Using VASP and PBEsol, we look for the biaxial strain in the (001) plane at which the calculated volume per atom of In2CoNi (P4/mmm) equals 14.719 Å³, allowing a deviation of 0.006 Å³. Keep in mind that runs are available only at -2.4, -1.6, -0.8 and 0 %, so the answer has to be one of these values.

We begin with a run at 0 %, which gives 14.778 Å³.

Our current result is too high, and we know that stretching a crystal usually gives it more volume. This tells us which side of the range to search, and the next run, with -0.8 %, gives 14.721 Å³.

That meets the target of 14.719 Å³: at -0.8 % the value is 14.721 Å³, and the search ends after two runs.